The aim of this search is to find the share of Ge replaced by Si at which the mean nearest-neighbour distance of NdMn6Ge6 (P6/mmm) reaches 2.47 Å, within 0.01 Å. Each setting is checked by a calculation with PBE in VASP. No runs can be made between the listed settings, which are 0, 16.7, 50 and 83.3 %.

At 16.7 %, the starting point, the result is 2.53 Å. Because the result is too high and one run cannot tell which way to go, 50 % is tried as a second setting, giving 2.50 Å. The linear estimate from the last two runs is about 83 %. Taking the nearest available setting, 83.3 %, the calculation gives 2.47 Å. The value is close enough to the target, and the workflow ends the search at this point.